We want to know the biaxial strain in the (001) plane at which Mg5Cd2O7 (C2/m) has a minimum direct gap of 4.099 eV, to within 0.020 eV. The runs below were done with HSE06 in the unnamed plane-wave code. The structures used here are not relaxed with the same method. They were relaxed earlier with PBEsol. Results can be looked up for the settings -3, -2, -1 and 0 %, but not for any intermediate setting.

The first run, at -1 %, gives 4.145 eV.

This value is too high. With only one run we cannot tell in which direction to move, so we try -3 % next and get 4.312 eV.

From a linear estimate based on the last two runs, the target should lie at about -0.4 %. Running at 0 %, the closest available setting, gives 4.061 eV.

No setting reaches the target. The neighbouring settings -1 % and 0 % give results on either side of 4.099 eV, but neither is within the tolerance. The closer one is 0 %, with 4.061 eV. A straight line between the two results reaches 4.099 eV at about -0.5 %.